Which of the 9 crystals with the rock-salt structure has a maximum zone-centre phonon frequency without LO shift of 119.97 cm⁻¹, to within 10.00 cm⁻¹? The maximum zone-centre phonon frequency without LO shift is calculated for one candidate at a time with PET-MAD-S 1.6+D3(BJ) in UPET 0.3.1.

The mean nearest-neighbour distance of each candidate is known from earlier calculations and is listed below.

| candidate | mean nearest-neighbour distance (Å) |
|---|---|
| ZnO | 2.123 |
| AlN | 2.010 |
| BaSe | 3.301 |
| BaO | 2.760 |
| AgBr | 2.874 |
| BaTe | 3.500 |
| CsCl | 3.468 |
| BaS | 3.194 |
| MgO | 2.091 |

Earlier results for crystals with the rock-salt structure show that those with a larger mean nearest-neighbour distance mostly have a lower maximum zone-centre phonon frequency without LO shift, and this guides the choice of the next candidate.

The first candidate is MgO, with a calculated maximum zone-centre phonon frequency without LO shift of 418.87 cm⁻¹. Since the value is too high, BaSe is tried next because of its larger mean nearest-neighbour distance of 3.301 Å. Its result is 113.29 cm⁻¹. With this result inside the tolerance, the crystal sought has been found.